For Ga2In3BN6 (P3m1), the goal is a band gap of 0.46 eV within 0.01 eV, and the pressure that gives it is sought through SCAN calculations in VASP. Relaxation of the crystal structures had been done beforehand with PBE. The available settings were limited to 0, 2.5, 5 and 7.5 GPa.

A first run is made at 0 GPa and gives 0.36 eV. With the first setting already at the limit of the range and its result too low, every remaining candidate lies on one side. Next in line is 5 GPa, with a result of 0.46 eV. That result lies close enough to 0.46 eV, so no further run is needed.